# Finding the strain along [001] under uniaxial stress at which ReO3 (ReO3 type) reaches a target density

Calculations with LDA in GPAW are used to locate the strain along [001] under uniaxial stress at which ReO3 (ReO3 type) has a density of 7.572 g/cm³, within 0.010 g/cm³. Calculations are available only at -1, 0, +1 and +2 %.

Beginning at 0 %, the calculation returns 7.669 g/cm³. It is known that stretching a crystal usually lowers its density. Given a result that is too high, the search continued with +1 %, which gave 7.606 g/cm³. A straight line through the last two runs reaches the target at about +1.5 %. The nearest available setting is +2 %, which gives 7.543 g/cm³. No available setting meets the tolerance. The results for +1 % and +2 %, which are neighbours, bracket the target of 7.572 g/cm³ without reaching it. Of the two, +2 % comes closest at 7.543 g/cm³. Linear interpolation places the target at about +1.5 %.